# Search among crystals that contain germanium for a given density

For 13 crystals that contain germanium, the aim is to find one with a density of 8.86 g/cm³ (tolerance 0.40 g/cm³). The density was obtained one candidate at a time, using MACE-MPA-0 in MACE. The known values of mean atomic mass for all candidates are given in the following table.

| candidate | structure | mean atomic mass (u) |
|---|---|---|
| Si3Ge2 | Cm | 45.90 |
| ZnIn2GeO6 | I4/m | 46.36 |
| ScGaSiGeO7 | P1 | 29.76 |
| NiPdGe | P3m1 | 79.25 |
| ZrTa2Ge3 | P-3m1 | 111.84 |
| Zn4Si2GeSnO12 | R3 | 35.05 |
| ZrHf2GeO8 | P-4m2 | 54.07 |
| IrGe | Pnma | 132.43 |
| ZrGe3O8 | Pmmm | 36.43 |
| HfNb3Ge4 | Pmmn | 93.47 |
| Pt6SiGe2 | P-62m | 149.31 |
| Ti4Pt4SiGe3 | P-43m | 101.48 |
| CoNiPd2Si2Ge2 | Pm | 66.49 |

For crystals that contain germanium, earlier results show that a higher mean atomic mass mostly goes with a higher density. This was used to guide the choice.

ZrGe3O8 was calculated first and gives 5.66 g/cm³.

Too low a value is obtained, so the search moves to a higher mean atomic mass. CoNiPd2Si2Ge2, at 66.49 u, gives 7.82 g/cm³.

The linear estimate based on the last two points gives a mean atomic mass of about 80.96 u. Among the candidates not yet calculated, NiPdGe is closest at 79.25 u. It gives 9.19 g/cm³.

This crystal meets the tolerance and is the one that was looked for.